### Searching among crystals of space group Pnma for a chosen band gap

We want to find, among 13 crystals of space group Pnma, one whose band gap is 6.146 eV to within 0.200 eV. Each candidate is calculated in turn with PBE0@PBE in GPAW. The geometries used here come from an earlier relaxation with PBE. The mean atomic mass of each candidate is already known and is listed below.

| candidate | mean atomic mass (u) |
|---|---|
| KSn3P3 | 69.7 |
| SrSnO3 | 50.9 |
| Li3AsO4 | 20.0 |
| Sr2ZnS3 | 56.1 |
| SrI2 | 113.8 |
| LaInO3 | 60.3 |
| CsSrBr3 | 92.0 |
| PbCO3 | 53.4 |
| YF3 | 36.5 |
| CsPbCl3 | 89.3 |
| Li2HIO | 31.6 |
| Li2HClO | 13.3 |
| BiSeCl | 107.8 |

Earlier results help here. Among crystals of space group Pnma, those whose mean atomic mass is higher mostly have a band gap that is smaller, and this guides the choice.

We begin with CsPbCl3, which gives 4.993 eV. Since the result is too low, we move to KSn3P3, whose mean atomic mass of 69.7 u is lower. Its result is 2.192 eV. Here the rule of thumb fails: KSn3P3 lies further from the target, which shows that the mean atomic mass is not the only factor. Since the result is too low, we move to Li2HClO, whose mean atomic mass of 13.3 u is lower. Its result is 7.634 eV. Joining the two most recent results by a straight line, the target should lie at a mean atomic mass of roughly 28.7 u. We therefore try Li2HIO (31.6 u) and obtain 6.068 eV. This is the crystal we wanted, and the search ended after four runs.